### Finding the pressure at which Os (hcp) reaches a set Fermi velocity

Using PBEsol in ABINIT, runs at several settings of pressure are made until the Fermi velocity of Os (hcp) lies within 0.01 ×10⁵ m/s of 8.02 ×10⁵ m/s. Results can be obtained for 0, 2.5, 5 and 7.5 GPa, and for no other settings.

To begin, 2.5 GPa is tried, giving 8.07 ×10⁵ m/s. Since the value is too high and a single run gives no direction, a second run follows at 7.5 GPa, with 8.18 ×10⁵ m/s. A straight line through the last two runs reaches the target at about 0.2 GPa. The nearest available setting is 0 GPa, which gives 8.01 ×10⁵ m/s. That result is close enough to the target of 8.02 ×10⁵ m/s, and the search stops after three runs.